# Screening crystals of three elements for a chosen band gap

We are looking among 10 crystals of three elements for one with a band gap of 0.75 eV, give or take 0.07 eV. Each candidate is calculated separately with HSE06 in VASP.

The mean atomic mass of each candidate is already known and listed here.

| candidate | mean atomic mass (u) |
|---|---|
| Mg5TeSe4 (I4/m) | 56.5 |
| AlIn6Sb7 (R3) | 112.0 |
| GaInS2 (R3m) | 62.2 |
| Zn3Hg2Se5 (Imm2) | 99.2 |
| ZnBeS2 (Pmc2_1) | 34.6 |
| Ga2TeSe (Ima2) | 86.5 |
| BaBiO3 (R-3) | 78.9 |
| SrZn2P2 (P-3m1) | 56.1 |
| AlIn3O4 (Amm2) | 54.4 |
| Ga3In2As5 (Imm2) | 81.3 |

The choice follows a trend seen for crystals of three elements. Earlier results show that a higher mean atomic mass mostly comes with a smaller band gap.

The first candidate is BaBiO3, and its band gap comes out as 0.98 eV. Too high. We move to a higher mean atomic mass and take Ga3In2As5, with 81.3 u, which gives 0.75 eV. That matches the target 0.75 eV within the tolerance, so this is the crystal we wanted.